## Which thickness of a film with (11-20) faces gives AlAuO2 (R-3m) the wanted mean nearest-neighbour distance

Search for AlAuO2 (R-3m): at what thickness of a film with (11-20) faces is the mean nearest-neighbour distance equal to 1.8969 Å, within 0.0010 Å? Each run is a MACE-MPA-0 calculation in MACE. Runs are available only at 4.3, 5.8, 7.2 and 8.7 Å.

First run: 7.2 Å, giving 1.9203 Å. This is above the target. To find the direction, a second run is made at 5.8 Å. It gives 1.8973 Å. That is close enough to 1.8969 Å. Search done after two runs.